Here we search for the strain along [110] under uniaxial stress that gives WO3 (ReO3 type) a maximum zone-centre phonon frequency without LO shift of 589 cm⁻¹, within 3 cm⁻¹, using vdW-DF-C09 in SIESTA 5.4.2. The choice is limited to -3, -2, -1 and 0 %, the only settings at which runs can be made.

We start at −1 % and get 609 cm⁻¹.

This is above the target, but one point does not give a direction. A second run at −2 % gives 629 cm⁻¹.

Draw a straight line through the last two results: it hits the target near 0.0 %. The nearest setting we can use is 0 %, and it gives 591 cm⁻¹.

That meets the target: 0 % gives 591 cm⁻¹, after three runs.